At which strain along [0001] under uniaxial stress does the mean nearest-neighbour distance of Ga3Cu2 (P-3m1) reach 2.4799 Å, within 0.0020 Å? This section answers the question with PET-OMAD-S calculations in UPET. Calculations are available at 0, +0.75, +1.5 and +2.25 % and at no other settings.

At 0 %, the first run gives a value of 2.4689 Å. At this point the value is too low. It is known that stretching a crystal usually moves its atoms apart, so the search moves to +0.75 %. The result there is 2.4799 Å. With this result close enough to 2.4799 Å, the search ends after two runs.